Selecting among crystals of four elements by formation energy

Which of 12 crystals of four elements reaches a formation energy of -2.88 eV/atom, to within 0.10 eV/atom? Candidates are calculated in turn with SevenNet-0 in SevenNet. The search can draw on the mean atomic mass, which is known for every candidate:

```
candidate          mean atomic mass (u)
ZrTiCrN3 (Imm2)                      39
TiTa4WC6 (C2/m)                      86
BaCaLi2Zn2 (Amm2)                    54
Sr4IrRuO8 (C2/m)                     55
ZrHfSnS6 (P3m1)                      65
LaCBrN2 (P2_1/m)                     52
In5SbAs2P2 (R3m)                     91
Mg2SiSnO6 (R3)                       29
Ba3Ti2SnO9 (Pmm2)                    51
Nb4Cr4CN3 (Amm2)                     53
HfTiNb2O8 (C222)                     45
Ga2In3As3N2 (R3m)                    74
```

The choice is guided by earlier results for crystals of four elements: in these, a higher mean atomic mass mostly comes with a higher formation energy.

First, TiTa4WC6 is calculated, giving a formation energy of -0.57 eV/atom. With the result above the target, the search moves to a lower mean atomic mass and takes Ba3Ti2SnO9 (51 u), which gives -2.84 eV/atom. The search therefore ends here, with this crystal as the one sought.